## Selecting from crystals of three elements by minimum direct gap

One candidate at a time, the minimum direct gap of 10 crystals of three elements is calculated with PBE in GPAW until one lies within 0.2 eV of 1.2 eV. Each candidate's mean atomic mass, known beforehand, appears in the table below.

| candidate | structure | mean atomic mass (u) |
|---|---|---|
| Ba2ZnS3 | P-6 | 72.70 |
| W3MoO12 | P4 | 52.47 |
| Rb2PtBr6 | Fm-3m | 93.94 |
| Pb5Se2S3 | Immm | 129.01 |
| CuScO2 | R-3m | 35.12 |
| Zr2GeO6 | C2 | 39.01 |
| HfSi3O8 | Fmm2 | 32.56 |
| LuNbO4 | P2_1 | 55.31 |
| CsLiS2 | P3m1 | 50.99 |
| Al2InN3 | Cm | 35.13 |

Earlier results for crystals of three elements show that those with a higher mean atomic mass mostly have a smaller minimum direct gap, and this guides the choice. First in line is Ba2ZnS3, whose minimum direct gap is 1.5 eV. With the result too high, Rb2PtBr6 is chosen for its higher mean atomic mass of 93.94 u. It yields 1.3 eV. That value lies close enough to 1.2 eV, and this crystal ends the search after two runs.